For Cd2Hg2SeS3 (P3m1), the biaxial strain in the (11-20) plane giving a volume per atom of 25.53 Å³ (within 0.02 Å³) is determined by a series of Stillinger-Weber runs in LAMMPS. Calculations are available for -1.5, -1, -0.5 and 0 % only.

At 0 %, the first run yields 25.69 Å³. So far the value is too high. -0.5 % is tried next, since stretching a crystal usually gives it more volume. It gives 25.53 Å³. The target of 25.53 Å³ is met within the tolerance, and the search is stopped.